At which thickness of a film with (10-10) faces does the mean nearest-neighbour distance of Pb3Te2Se (P-3m1) reach 3.050 Å, within 0.003 Å? Calculations with PBE in VASP answer this. The available runs use 3.9, 7.9, 11.8 and 15.8 Å, and nothing lies in between.

We start at 3.9 Å and obtain 2.935 Å. The search starts at the end of the available range, but the value there is too low. As a result, every remaining candidate lies on one side, and 7.9 Å comes next. It yields 2.999 Å. Still not far enough, so the search moves further to 11.8 Å, which gives 3.043 Å. The direction is right, the step too small. At 15.8 Å, further along, we obtain 3.051 Å. The result falls within the tolerance, which completes the search.